Setting the mean nearest-neighbour distance of NbFe2 (P6_3/mmc) by varying the shear strain between [0001] and [1-100]

Calculations with PET-OMat-S in UPET 0.3.1 are used to find the shear strain between [0001] and [1-100] at which NbFe2 (P6_3/mmc) has a mean nearest-neighbour distance of 2.505 Å, to within 0.001 Å. Calculations are available for 0, +0.75, +1.5 and +2.25 % only.

At 0 %, the first run yields 2.516 Å. Since the value at the extreme setting was already too high, the search is limited to the settings on one side. +1.5 % is tried next and gives 2.509 Å. Linear estimation from the last two results gives about +2.36 %. At +2.25 %, the nearest setting available, 2.505 Å is obtained. The target is thus met within the tolerance after three runs.

The runs are summarised in the following table, in the order in which they were carried out.

| strain (%) | mean nearest-neighbour distance (Å) |
|---|---|
| 0 | 2.516 |
| 1.5 | 2.509 |
| 2.25 | 2.505 |